Objective: one of 13 films with (11-20) faces with a surface energy of 2.003 J/m², to within 0.090 J/m². Method: PET-OMAD-S in UPET 0.3.1, one candidate per run.

Earlier calculations give the mean nearest-neighbour distance of each candidate:

| candidate | crystal structure | film | mean nearest-neighbour distance (Å) |
|---|---|---|---|
| MgCdS2(11-20) | P3m1 | 6.1 Å | 2.4175 |
| ZnAlSbTe(11-20) | R3m | 6.5 Å | 2.6115 |
| NiAs(11-20) | NiAs type | 7.2 Å | 2.3307 |
| Cd2TeS(11-20) | P3m1 | 4.3 Å | 2.5284 |
| Ga3AlN4(11-20) | P3m1 | 4.8 Å | 1.8577 |
| CuIr(11-20) | R-3m | 5.3 Å | 2.4847 |
| InAlN2(11-20) | R-3m | 7.7 Å | 2.0448 |
| InCuSeS(11-20) | P3m1 | 4.0 Å | 2.3210 |
| MgCdAsCl(11-20) | P3m1 | 8.8 Å | 2.5073 |
| NbSiGeC(11-20) | P3m1 | 3.7 Å | 2.0430 |
| TiNbCN(11-20) | P3m1 | 4.4 Å | 2.0250 |
| HfVN2(11-20) | P-6m2 | 5.9 Å | 1.9896 |
| GeSnTeS(11-20) | R3m | 6.2 Å | 2.5837 |

The selection is guided by earlier results for films with (11-20) faces: in these, the surface energy mostly falls as the mean nearest-neighbour distance rises.

1. Initial candidate: TiNbCN(11-20), with 2.472 J/m².
2. The next candidate, InAlN2(11-20), has a larger mean nearest-neighbour distance of 2.0448 Å, chosen because the last result was too high. Its result is 2.021 J/m².

As this result lies within tolerance of the target value, this crystal is the one sought.